The volume per atom of CoRu (P3m1) as a function of strain along [0001] under uniaxial stress

For CoRu (P3m1), the strain along [0001] under uniaxial stress is sought at which the volume per atom equals 12.53 Å³ within a tolerance of 0.01 Å³. The volume per atom is calculated with MACE-MPA-0 using MACE 0.3.16. Calculations are available only at -0.8, 0, +0.8 and +1.6 %.

The search begins at 0 %, where the result is 12.59 Å³. So far the result is too high. It is known that stretching a crystal usually gives it more volume. The search therefore moves to -0.8 %, and the result there is 12.54 Å³. With this result inside the tolerance, the search is complete after two runs.